The search for a given ionisation energy among films that contain aluminium

The aim is to identify which of 9 films that contain aluminium has an ionisation energy of 5.660 eV, to within 0.050 eV. The ionisation energy is calculated with PBEsol in GPAW 26.7.0, one candidate at a time. Structural relaxation had been carried out beforehand with PBE, and the resulting structures were used without further change. Earlier calculations provide the band gap for every candidate. These values are collected below.

```
candidate        crystal structure                     film  band gap (eV)
AlGa4P5(100)                  Imm2                    3.9 Å          1.977
ScAlAs2(11-20)                R-3m                    3.8 Å          0.862
AlGaBiSb(11-20)                R3m                    9.0 Å          0.575
AlGaSbP(11-20)                 R3m                    8.3 Å          0.914
Al5Ga2N7(11-20)                  –  11 Å, Ga at the surface          2.594
AlGaInP3(11-20)               P3m1                    4.0 Å          2.063
Al5Sb2As3(110)                   –  10 Å, Sb at the surface          0.225
AlSb(110)              zinc blende                   17.6 Å          0.670
ScAlN2(11-20)                    –   9 Å, Al at the surface          0.905
```

In selecting candidates, use is made of the observation, based on earlier results for films that contain aluminium, that a larger band gap is mostly associated with a higher ionisation energy.

For ScAlN2(11-20), the first crystal considered, the ionisation energy comes out as 3.833 eV. This value is too low, so a crystal with a larger band gap is considered next: Al5Ga2N7(11-20), whose band gap is 2.594 eV. It gives 6.107 eV. The straight line defined by the last two results reaches the target at a band gap of approximately 2.262 eV. The next calculation is therefore made for AlGaInP3(11-20), whose band gap of 2.063 eV is closest, and gives 5.673 eV. The result matches the target of 5.660 eV within the tolerance, so this crystal is identified as the one sought.